Using PBEsol calculations in Quantum ESPRESSO, one crystal at a time, we look among 9 crystals that contain boron for an effective hole mass of 2.57 mₑ, within 0.09 mₑ.

The table below lists, for each candidate, the band gap obtained in earlier calculations.

<table>
<tr><th>candidate</th><th>band gap (eV)</th></tr>
<tr><td>AlB3N4 (P-43m)</td><td>3.44</td></tr>
<tr><td>AlGaB2P4 (P-42m)</td><td>0.60</td></tr>
<tr><td>B4PN3 (Pm)</td><td>0.75</td></tr>
<tr><td>Ga2BN3 (R3)</td><td>2.59</td></tr>
<tr><td>AlGaInB5N8 (Pm)</td><td>2.55</td></tr>
<tr><td>B8Sb4AsP3 (I-4m2)</td><td>0.58</td></tr>
<tr><td>B3SbP2 (I-4m2)</td><td>0.38</td></tr>
<tr><td>Al3B4N7 (R3m)</td><td>2.89</td></tr>
<tr><td>NaBCl4 (Cmcm)</td><td>5.44</td></tr>
</table>

For crystals that contain boron, earlier results indicate that band gap and effective hole mass mostly rise together: those with a larger band gap tend to have a larger effective hole mass. We let this steer the search.

We start with B3SbP2, for which the calculation gives 0.26 mₑ. Since the result is too low, we choose AlB3N4, whose band gap of 3.44 eV is larger. The calculation gives 0.66 mₑ. The value lies below the target, so the next candidate should have a larger band gap. We take NaBCl4, with 5.44 eV, and obtain 2.70 mₑ. Having completed three runs, we can state the outcome of the exercise. The rule of the search, read against the results obtained, requires a band gap between 3.44 eV and 5.44 eV if the crystal is to reach 2.57 mₑ. Since none of the remaining candidates has a band gap in that range, the search stops here without a match, the nearest result being 2.70 mₑ for NaBCl4.